For Mn3CdGe2 (P6/mmm), we look for the share of Mn replaced by Re at which the volume per atom equals 17.4 Å³ within 0.1 Å³. Each run uses MACE-MPA-0 in MACE. We can run the calculation only at 33.3, 50, 83.3 and 100 %.

We start the search at 83.3 %, which gives 18.0 Å³. The value exceeds the target, and one point alone gives no direction. We therefore run at 33.3 % and find 17.4 Å³. Here the result reaches the target of 17.4 Å³ within the tolerance, and the search ends.